Which of 13 crystals that contain iron has a density of states near the Fermi level of 0.52 states/eV per atom, within 0.02 states/eV per atom? We calculate the density of states near the Fermi level with SCAN in VASP 6.6.1, one candidate after another. A relaxation with PBEsol provides the crystal structures used here.

Each candidate comes with a known mean atomic mass, collected in the table below.

```
candidate   structure  mean atomic mass (u)
MnFeCo3Pt3       P4mm                109.10
KFe2As2        I4/mmm                 60.13
Ba2NbFeO6      P4/mmm                 51.94
FeCo          WC type                 57.39
LaFe2SbO6         R32                 46.84
Fe3WSb4          P2/m                104.80
FePd             R-3m                 81.13
MnFeNiPt         Pmmm                 91.14
LaFeO3           R-3c                 48.55
AlFeCu3Pd3      P-4m2                 74.09
La2AlFeO6       Fm-3m                 45.66
Fe2GeO           Cmmm                 50.08
Fe2NiRu          P2/m                 67.86
```

Among crystals that contain iron, a higher mean atomic mass mostly goes with a higher density of states near the Fermi level, according to earlier results. The search uses this to pick the next candidate.

For the first candidate, Fe3WSb4, the calculation yields 0.55 states/eV per atom. Since the result is too high, the next candidate has a lower mean atomic mass. We choose MnFeNiPt (91.14 u) and obtain 0.82 states/eV per atom. For MnFeNiPt, the result departs from the target despite the rule of thumb. The mean atomic mass alone does not determine the outcome. We continue with AlFeCu3Pd3, whose mean atomic mass is lower at 74.09 u, because the last result is too high. This yields 0.52 states/eV per atom. This crystal meets the target of 0.52 states/eV per atom, and the search stops.